The aim is to find the strain along [100] under uniaxial stress at which the volume per atom of LaInPtSi2 (Pmm2) reaches 20.87 Å³, within 0.01 Å³. Calculations with PBE in CP2K 2026.2 are used. Runs can be made at -1, 0, +1 and +2 % and at no other settings.

The run at 0 % comes first and gives 20.76 Å³. The current value is too low, and stretching a crystal usually gives it more volume. The search therefore moves to +1 %, which yields 20.81 Å³.

By linear estimate from the last two runs, the target lies at about +2.2 %. The run at +2 %, the nearest setting available, gives 20.87 Å³. With the target of 20.87 Å³ met within tolerance, no further run is needed. The search took three runs.